We want to find the biaxial strain in the (0001) plane at which Al3As2P (P3m1) has an electronic permittivity of 9.17, to within 0.01, using PBEsol calculations in VASP. Calculations are available only at the following settings: 0, +0.5, +1 and +1.5 %.

The search opens with a run at 0 %, which gives 9.11. The opening run was placed at the edge of the range of settings. Its result fell short of the target, which leaves only the settings on one side to explore. Moving to +0.5 % gives 9.14. From a linear estimate based on the last two runs, the target should be reached near +1.00 %. The closest setting we can use is +1 %, and it yields 9.18. Since this agrees with 9.17 within the tolerance, the search is complete after three runs.